## Finding the share of Mg replaced by Ni that gives MgO (rock salt) a chosen volume per atom

The aim is to find the share of Mg replaced by Ni at which MgO (rock salt) has a volume per atom of 9.21 Å³, within 0.05 Å³. Method: PBEsol in VASP 6.6.1. Calculations can be done at 0, 25, 50 and 100 % and at no other setting.

The first run, at 25 %, gives 9.07 Å³. Too low. One point gives no direction, so the next run is at 100 %, with 8.68 Å³.

That step made things worse. At 0 %, on the opposite side, the result is 9.33 Å³. No available setting reaches 9.21 Å³ within the tolerance. The results for 0 % and 25 %, which are neighbours, enclose it. Of these, 0 % is closer, giving 9.33 Å³. Drawing a straight line between them, the target is met near 12 %.